At what share of As replaced by Sb does Ga4As3P (P-43m) reach a volume per atom of 24.21 Å³, to within 0.20 Å³? To find out, we run LDA calculations in CP2K at several settings. Only the following settings are available for runs: 0, 33.3, 66.7 and 100 %.

We start at 0 % and get 21.56 Å³. With the first run at the end of the range already too low, every remaining candidate lies on one side. The workflow picks 33.3 % and obtains 22.88 Å³. The last two results, joined by a straight line, point to about 67 %. Running at the nearest available setting, 66.7 %, gives 24.23 Å³. This meets the target within the tolerance. The search took three runs in total.